We want to find the share of Se replaced by S at which the volume per atom of CdSe (zinc blende) comes to 24.5 Å³, to within 0.2 Å³, and use PBEsol calculations in GPAW for this purpose. It is worth keeping in mind that the runs are limited to a fixed set of settings, namely 0, 25, 50, 75 and 100 %.

A first calculation at 75 % yields 25.4 Å³. That is too high, and a single run does not show which way to move, so a second run follows at 25 %. It gives 27.1 Å³.

That step went in the wrong direction. A run on the other side, at 100 %, yields 24.6 Å³. The result therefore meets the target of 24.5 Å³ within the tolerance, and we end the search.